The task is to find which of 14 crystals that contain tellurium comes to a mean nearest-neighbour distance of 2.5471 Å, allowing 0.0080 Å. The candidates are calculated with Stillinger-Weber in LAMMPS, one at a time. The following table gives the mean atomic mass of all candidates, which is known beforehand.

| candidate | structure | mean atomic mass (u) |
|---|---|---|
| Cd2HgTeSeS | C2 | 111 |
| Hg6TeS5 | P3m1 | 124 |
| Cd4TeSe2S | P3m1 | 96 |
| Cd4TeSeS2 | I-4 | 90 |
| Cd6TeS5 | P3m1 | 80 |
| Cd3HgTeSe2S | Cm | 107 |
| Zn3HgTe2Se2 | Pm | 101 |
| Zn3HgTe3S | Pmm2 | 101 |
| Zn2CdHg2Te5 | Imm2 | 128 |
| ZnHg4Te5 | R3m | 151 |
| Cd4Te3Se | R3m | 114 |
| Zn3Te2Se | Imm2 | 88 |
| ZnCd3Te2SeS | Pmm2 | 96 |
| Hg5TeSe3S | Imm2 | 140 |

Previous results for crystals that contain tellurium indicate that the mean nearest-neighbour distance is mostly larger where the mean atomic mass is higher. This relation guided the search. Starting with ZnHg4Te5, the mean nearest-neighbour distance comes out as 2.7437 Å. This is too high, so the next candidate has a lower mean atomic mass: Cd4TeSe2S, with 96 u. It gives 2.6083 Å. The result lies above the target, so Cd6TeS5 is tried next, as its mean atomic mass is lower (80 u). It gives 2.5430 Å. The result is within the tolerance, which means this crystal is the answer, found after three runs.